### Finding a crystal with a given band gap among crystals that contain gallium

Calculations with LDA in VASP 6.6.1 were run on 10 crystals that contain gallium, one at a time, to find one whose band gap reached 1.33 eV within 0.09 eV. Geometry: relaxed with PBEsol prior to the calculations recorded here.

The table gives the known mean atomic mass of every candidate.

| candidate | structure | mean atomic mass (u) |
|---|---|---|
| AlGaW6 | Pm-3 | 149.97 |
| GaFe3 | Fm-3m | 59.31 |
| AlGa2InO6 | Cm | 37.72 |
| GaIn3P4 | R3m | 67.26 |
| LuGaO3 | R3 | 58.54 |
| AlGaCo2Cu2Ru2 | P4mm | 67.98 |
| GaIn6P7 | R3m | 69.68 |
| GaInTeSe | Fmmm | 97.78 |
| Al4GaAs5 | I-4 | 55.23 |
| Al6GaP7 | R3m | 32.03 |

Previous results for crystals that contain gallium had shown that the band gap was mostly smaller where the mean atomic mass was higher. This was used to pick candidates.

A first calculation on GaIn6P7 gave a band gap of 0.36 eV. The last result was below the target. Next was AlGa2InO6, chosen for its lower mean atomic mass of 37.72 u, and it gave 2.18 eV. Fitting a straight line to the last two results pointed to a mean atomic mass of about 52.65 u. Next was Al4GaAs5, with 55.23 u, the nearest available. Result: 1.36 eV. The value fell within the tolerance, so the search ended with this crystal.